In this section, the strain along [010] under uniaxial stress was sought at which the mean nearest-neighbour distance of HfTiN (Cmmm) reached 2.137 Å to within 0.001 Å. The runs were made with PBE in the unnamed code. Calculations could be performed at -2.4, -1.2, 0, +1.2 and +2.4 %, and at these settings alone.

At +1.2 %, the first calculation yielded 2.146 Å. The value obtained so far was too high. Since stretching a crystal usually moves its atoms apart, the next run used -1.2 %, which gave 2.138 Å. The result was therefore close enough to the target of 2.137 Å, and no further runs were made.